The task is to find the biaxial strain in the (010) plane at which ZrSnPb2O6 (Pmm2) has a volume per atom of 14.770 Å³, within 0.040 Å³. The calculations use PBEsol in SIESTA. Results can be obtained at 0, +1.2, +2.4 and +3.6 % only.

A first calculation at 0 % yields 14.275 Å³. So far the value is too low. It is known that stretching a crystal usually gives it more volume. This points to +1.2 % as the next setting. The result is 14.512 Å³. A straight line through the last two runs reaches the target near +2.5 %. The nearest available setting is +2.4 %, which gives 14.750 Å³. The result is close enough to the target. No further runs are needed.